Which of 12 crystals of three elements has a Young's modulus of 40 GPa, to within 10 GPa? The Young's modulus is obtained candidate by candidate from MACE-MPA-0 calculations in MACE.

The table below lists the mean nearest-neighbour distance of each candidate, taken from earlier calculations.

\begin{tabular}{lr}
\hline
candidate & mean nearest-neighbour distance (Å) \\
\hline
CoAuGe2 (Pmn2\_1) & 2.4591 \\
MgGeN2 (I-42d) & 1.9453 \\
SiSnS4 (Fmm2) & 2.2330 \\
MnPt3O8 (C2/m) & 2.0118 \\
Al4BiSb3 (Pmm2) & 2.7003 \\
TiMo3C4 (P-6m2) & 2.1823 \\
InAuSe2 (P3m1) & 2.6117 \\
NbOsO4 (Cmmm) & 2.0255 \\
Na5AuSb2 (R-3m) & 3.0107 \\
Zr6C5N (P-31m) & 2.3379 \\
CsCdBr3 (cubic perovskite) & 3.0562 \\
Cd2TeSe (R3m) & 2.7464 \\
\hline
\end{tabular}

For crystals of three elements, previous results show a lower Young's modulus in most cases where the mean nearest-neighbour distance is larger. This relation directs the search.

The first candidate is Na5AuSb2, with a Young's modulus of 21 GPa. Since the result is too low, Cd2TeSe is chosen next for its smaller mean nearest-neighbour distance (2.7464 Å). Its calculation yields 35 GPa. The result matches the target of 40 GPa within the tolerance, so this is the crystal that was looked for.